### Finding a given ionisation energy among films with (110) faces that contain chlorine

Which of 8 films with (110) faces that contain chlorine has an ionisation energy of 5.747 eV within 0.060 eV? Candidates calculated in turn with PBEsol using VASP 6.6.1.

Candidates with their mean nearest-neighbour distance, as calculated before:

```
candidate      crystal structure    film  mean nearest-neighbour distance (Å)
K2PtCl6(110)               Fm-3m  13.7 Å                               2.5298
AgCl(110)              rock salt   3.8 Å                               2.5327
Na3BrCl2(110)             I4/mmm  11.4 Å                               2.7973
RbCl(110)              CsCl type   8.2 Å                               3.3371
CaBrCl(110)                 P2/m  14.2 Å                               2.7248
Cs2HfCl6(110)              Fm-3m  10.9 Å                               2.6803
ZnCl2(110)                 I-42d   7.8 Å                               2.1999
CsCl(110)              rock salt   4.9 Å                               3.2457
```

Among films with (110) faces that contain chlorine, those with a larger mean nearest-neighbour distance have mostly had a lower ionisation energy in earlier results, so the search uses mean nearest-neighbour distance as a guide.

Cs2HfCl6(110) first. Result 7.127 eV. Above target. The next candidate, RbCl(110), has a larger mean nearest-neighbour distance of 3.3371 Å and returns 5.458 eV. From the last two results, linearly, target at mean nearest-neighbour distance ≈ 3.2234 Å. CsCl(110) comes closest with 3.2457 Å and gives 5.706 eV. That meets the target of 5.747 eV, so this crystal is the one looked for. Stopped after three runs.